Which of the crystals that contain lanthanum has the wanted density of states near the Fermi level

Among 15 crystals that contain lanthanum, the question is which has a density of states near the Fermi level of 0.85 states/eV per atom, within 0.05 states/eV per atom. To answer it, candidates are calculated in turn with r2SCAN in VASP 6.6.1.

Earlier calculations give the volume per atom for every candidate, as listed below.

\begin{tabular}{lrr}
\hline
candidate & structure & volume per atom (Å³) \\
\hline
Li2LaIn & Heusler & 22.517 \\
LaGa3Cu & I4mm & 19.065 \\
LaY & R3m & 35.198 \\
LaFe5 & P6/mmm & 15.857 \\
La2AlRuO6 & R-3 & 11.683 \\
La2GaRuO6 & I4/m & 12.146 \\
NaLaHfNbO6 & F-43m & 13.176 \\
La2MgTlAg4 & P4/mmm & 23.726 \\
LaInCu2Te2O2 & P4mm & 19.691 \\
LiLa2MgAg4 & P4/mmm & 23.539 \\
LaPd2 & P6/mmm & 22.613 \\
LaBe & CsCl type & 23.587 \\
Ac3La & Cu3Au type & 44.012 \\
LaSc2TiO6 & R3 & 12.561 \\
LaNi2Si & R-3m & 17.323 \\
\hline
\end{tabular}

For crystals that contain lanthanum, previous results suggest a simple guide: where the volume per atom is larger, the density of states near the Fermi level is mostly higher as well. The candidates are picked with this in mind.

First calculated is LaY, and the result is 1.44 states/eV per atom. The value is too high. A smaller volume per atom should help, so LaBe (23.587 Å³) is next. Its result is 0.86 states/eV per atom. With this result the search is complete, and this is the crystal that was looked for.